Which strain along [001] under uniaxial stress gives TiRh (P4/mmm) a Fermi velocity of 3.476 ×10⁵ m/s, within 0.010 ×10⁵ m/s? This is found by calculation, with PBEsol in FLEUR. The structures had been relaxed beforehand with r2SCAN. The choice is restricted to -3, -1.5, 0, +1.5 and +3 %.

The search begins at 0 %, which gives 3.420 ×10⁵ m/s. Too low. The direction is not yet known, so a second run is made at +3 %. It gives 3.545 ×10⁵ m/s. On a linear estimate the target lies at about +1.3 %. The nearest setting that can be used is +1.5 %. It gives 3.478 ×10⁵ m/s. That is within the tolerance, so the search ends here.